**Determination of the biaxial strain in the (001) plane at which Ga3Fe (P4_2/mnm) attains a specified band gap**

Calculations with PBEsol in GPAW are used to establish the biaxial strain in the (001) plane that gives Ga3Fe (P4_2/mnm) a band gap of 0.338 eV, to within 0.005 eV. Calculations are available only at the settings -1.2, 0, +1.2 and +2.4 %.

The search is begun at +2.4 %, where 0.283 eV is found. At the outermost setting used in the first run, the value came out too low, which leaves only the settings on one side. Of these, +1.2 % is taken next and gives 0.337 eV. With this result inside the tolerance, the search is complete after two runs.